I want the biaxial strain in the (0001) plane at which SiSn (P-6m2) has an elastic constant C13 of 27.6 GPa, to within 0.5 GPa. To find it, I run PBEsol calculations in Quantum ESPRESSO 7.5. I can only carry out calculations at -2.4, -1.6, -0.8 and 0 % and at no other setting.

At 0 % I obtain 25.3 GPa.

Starting from the extreme setting gave a value that is too low, so I move inward to -1.6 %. The result is 32.1 GPa.

I draw a straight line through the last two results. It meets the target near -0.54 %, so I run at -0.8 %, the closest setting, and get 27.6 GPa.

With this I have met the target of 27.6 GPa after three runs.